We search 10 crystals that contain tin for one with a band gap of 1.65 eV within 0.20 eV, calculating the band gap with PBEsol+D3 in GPAW for one candidate at a time. The calculations start from structures relaxed with HSE06.

The table below lists the mean atomic mass of each candidate, which is known beforehand.

```
candidate    structure  mean atomic mass (u)
SnS2             Fd-3m                    61
Sn3N4           P6_3/m                    59
ZnBeGeSnP4         I-4                    49
ZnBeGeSnP4        Ama2                    49
ZnSnAs2          I-42d                    83
Li6Si2SnF18         P3                    21
Li2SnF6           P321                    27
Li6SiSn2F18         P3                    24
ZnBeGeSnP4        Aem2                    49
ZnSnO3             R3c                    46
```

For crystals that contain tin, earlier results link a higher mean atomic mass to a smaller band gap in most cases, which directs the search.

For Li2SnF6, the first candidate, we obtain a band gap of 5.57 eV.

The value exceeds the target, and we choose Sn3N4, whose mean atomic mass is higher at 59 u. It gives 0.19 eV.

This is too low, so we turn to a crystal with a lower mean atomic mass: ZnBeGeSnP4 (I-4), with 49 u, gives 0.90 eV.

Being below the target, this points to a crystal with a lower mean atomic mass, and ZnSnO3, at 46 u, yields 1.35 eV.

Search terminated without result. From the results so far and the search rule, the sought crystal should have a mean atomic mass between 27 u and 46 u. None of the untried candidates falls in this interval. Closest value obtained: 1.35 eV, for ZnSnO3.